**Ba2YCu3O8 (P4/mmm): density controlled by biaxial strain in the (100) plane**

At what biaxial strain in the (100) plane does Ba2YCu3O8 (P4/mmm) have a density of 6.46 g/cm³, within 0.01 g/cm³? Calculations with r2SCAN in VASP 6.6.1 answer this. Of all possible settings, only -0.75, 0, +0.75 and +1.5 % are covered by calculations.

The search begins at 0 %, with a result of 6.56 g/cm³. The value so far is too high. Since stretching a crystal usually lowers its density, the next setting is +1.5 %, on the side this points to. It gives 6.46 g/cm³. Here the result is close enough to 6.46 g/cm³ to fall within the tolerance, which ends the search.